Finding the thickness of a film with (110) faces at which InAs (zinc blende) reaches a target electron affinity

The electron affinity of InAs (zinc blende) depends on the thickness of a film with (110) faces. Using LDA in GPAW, we search for the setting that brings it to 3.945 eV, within 0.040 eV. The crystal structures had been relaxed with PBE before these calculations. Runs are available at 4.4, 8.7, 13.1 and 17.5 Å and at no other settings.

A first calculation is made at 13.1 Å. The result is 4.683 eV. The value is above the target, and one run alone does not indicate the direction of change. A second run at 8.7 Å gives 4.440 eV. The direction is correct, yet the step was too small. We proceed to 4.4 Å and obtain 3.940 eV. This agrees with the target of 3.945 eV within the tolerance, which concludes the search after three runs.